Setting the mean nearest-neighbour distance of Zn3HgSe2S2 (Cm) by means of share of Zn replaced by Mg

This section looks for the share of Zn replaced by Mg that gives Zn3HgSe2S2 (Cm) a mean nearest-neighbour distance of 2.420 Å, within 0.005 Å. All runs use PBE in VASP 6.6.1. Calculations are available only at 0, 33.3, 50, 83.3 and 100 %.

Run 1 is at 50 % and gives 2.443 Å. This is above the target. A second point is needed to see the trend. At 100 % the value is 2.511 Å. A linear estimate from the last two runs puts the target near 33 %. The closest setting that can be used is 33.3 %. The run there gives 2.436 Å. The change was in the right direction but too small. So the search moves on to 0 %. The value there is 2.417 Å. The tolerance is met. The search took four runs in total.

The runs described above are listed below in the order in which they were made.

```
share replaced (%)	mean nearest-neighbour distance (Å)
50	2.443
100	2.511
33.3	2.436
0	2.417
```